Using PBEsol in GPAW, we search for the biaxial strain in the (0001) plane that gives MgCdGeSnO6 (R3) a band gap of 1.48 eV, within 0.02 eV. Only the settings -3, -1.5, 0, +1.5 and +3 % were available for the calculations.

Starting with 0 %, we get 1.60 eV.
Since the value is too high and one run leaves the direction open, we add a run at +3 %, giving 1.31 eV.
Going by a straight line through the last two runs, the target lies at about +1.2 %. So the next run is at +1.5 %, the nearest possible setting, which gives 1.47 eV.
That is close enough to the target of 1.48 eV, and the search stops after three runs.